This search looked for a crystal among 13 crystals that contain boron whose band gap was 1.24 eV to within 0.20 eV. Each candidate was calculated separately with SCAN in VASP 6.6.1. Before these calculations, the structures had been relaxed with PBEsol.

Values of mean atomic mass, available in advance for all candidates, are listed here.

\begin{tabular}{lr}
\hline
candidate & mean atomic mass (u) \\
\hline
GaBAsN (R3m) & 42 \\
Na4BN2Cl (P4/mmm) & 21 \\
InBSbP (Pmm2) & 70 \\
AlBSbN (R3m) & 43 \\
TaBO4 (I4\_1/amd) & 43 \\
CoPtB2 (P2\_1/m) & 69 \\
B5SbAs2P2 (I-4m2) & 39 \\
FeCoB2 (Pmc2\_1) & 34 \\
ScBO3 (R-3c) & 21 \\
ScAlB2N4 (R3m) & 19 \\
NaBS2 (P2\_1/c) & 24 \\
BP (zinc blende) & 21 \\
AlBPN (Pmc2\_1) & 21 \\
\hline
\end{tabular}

The choice was guided by earlier results for crystals that contain boron: in most of them, a higher mean atomic mass came with a smaller band gap. For the first candidate, B5SbAs2P2, the calculated band gap was 0.54 eV. To bring the value up toward the target, FeCoB2 was taken next for its lower mean atomic mass of 34 u. The result was 0.00 eV. FeCoB2 went against the expected trend, moving the result away from the target. Since mean atomic mass did not account for this alone, the search continued. Since the last result fell short of the target, Na4BN2Cl was tried next, as its mean atomic mass of 21 u was lower. It gave 1.28 eV. This crystal was within the tolerance of the target, and the search ended after three runs.